Among 13 crystals that contain sodium, the task is to find one with a volume per atom of 24.0 Å³, within 0.8 Å³. The volume per atom is calculated with PBE in the unnamed code, one candidate at a time.

The known mean atomic mass of all candidates is listed below.

```
candidate	mean atomic mass (u)
Na2LiRh3O6 (C2/m)	38
Na6ZnAlSn (Cm)	39
Cs2NaMoF6 (Fm-3m)	50
Na2WO4 (Cmcm)	42
Na2InPb (P6_3/mmc)	92
Na3SI (Pm-3m)	46
NaLi3Nb2Sb2O12 (R3)	33
Na3SbSe3S (R3m)	57
NaF (rock salt)	21
Na8MgIn3Pb4 (P-6m2)	86
NaInSnO4 (Pmc2_1)	46
NaLi2Bi3S6 (C2/m)	71
Na6AgAuO4 (Cmmm)	42
```

For crystals that contain sodium, earlier results indicate that the volume per atom is mostly larger where the mean atomic mass is higher. The choice of candidates follows this trend.

A first calculation for Na2WO4 gives a volume per atom of 15.9 Å³.

This is too low, so the next candidate has a higher mean atomic mass: Na3SbSe3S, whose mean atomic mass is 57 u. It gives 26.5 Å³.

A straight line through the last two results puts the target at a mean atomic mass of about 53 u. Of the candidates left, Cs2NaMoF6 comes nearest, at 50 u, and it gives 18.2 Å³.

The search stops here. Based on the results collected and the rule used for the search, the crystal we are looking for should have a mean atomic mass between 50 u and 57 u, but no candidate that has not yet been tried lies in that interval. The nearest value found was 26.5 Å³, for Na3SbSe3S.